Our target is a minimum direct gap of 1.887 eV for Zn3SiO5 (P4/nmm), with a tolerance of 0.006 eV. The quantity to vary is the biaxial strain in the (001) plane. Calculations are done with LDA in SIESTA 5.4.2. All crystal structures had been optimized with PBE before the calculations. The calculations are limited to the settings -1, -0.5, 0, +0.5 and +1 %.

The first run is at 0 %. It gives 1.826 eV.

The value falls short of the target. We do not yet know the direction of change, so a second run is made at +1 %. The result is 1.767 eV.

The linear estimate is −1.03 %. Of the available settings, −1 % is nearest. It yields 1.885 eV.

This lies within the tolerance, so we are done.